### Search among crystals that contain oxygen for a set band gap

The search covers 17 crystals that contain oxygen, and ends when a candidate with a band gap of 5.0 eV, within 0.2 eV, is found. Each r2SCAN calculation is done in the unnamed code.

The formation energy of each candidate, known from earlier calculations, is listed below.

| candidate | structure | formation energy (eV/atom) |
|---|---|---|
| Ba2TiSnO6 | Fm-3m | -2.941 |
| CaMgSi2O6 | C2/c | -3.194 |
| Sr2TiO4 | I4/mmm | -3.351 |
| Cu3AgSO | R3m | -0.310 |
| SrRuO3 | cubic perovskite | -2.029 |
| La2BiO2 | I4/mmm | -2.929 |
| Ti2AlO5 | Cmcm | -3.247 |
| CsNbWO6 | Imma | -2.638 |
| Na3LiNb4O12 | C2 | -2.699 |
| SrZr2SnO6 | P4/mmm | -3.007 |
| HfO2 | Pca2_1 | -3.782 |
| SnSiO4 | P-3m1 | -1.992 |
| KLaSn2O6 | Fm-3m | -2.284 |
| Ba2RuSnO6 | Fm-3m | -2.187 |
| SiO2 | P3_121 | -3.022 |
| Li2NbVO6 | P4/m | -2.482 |
| Ba2Fe2H2Se2O | I4/mmm | -1.122 |

Candidates are picked using a trend seen in earlier results for crystals that contain oxygen, where a higher formation energy mostly goes with a smaller band gap.

SnSiO4 is tried first and gives 2.5 eV. The result falls short of the target, so a crystal with a lower formation energy is needed. SrZr2SnO6, with -3.007 eV/atom, gives 3.3 eV. As the result is too low, the search moves to a lower formation energy, choosing HfO2 (-3.782 eV/atom). This gives 4.9 eV. With this result the crystal sought has been found, and the search ends.